The strain normal to the plane of Mg2SiSnN4 (I-4) is to be brought to -1.46 % (tolerance 0.10 %) by varying the biaxial strain in the (100) plane. Each run uses PET-OMat-S in UPET 0.3.1. Runs can be set up at -1.5, -0.75, +0.75 and +1.5 %. Intermediate settings are not possible.

The first calculation, at -0.75 %, yields 0.73 %. Value too high at this point. Because a crystal that is stretched in a plane usually gets thinner across it, the correction points toward +0.75 %. Run at +0.75 %: -0.73 %.

Straight-line estimate: +1.50 %. Next run at the nearest available setting, +1.5 %. Result -1.49 %. The target was -1.46 %, and this result is within tolerance. Done.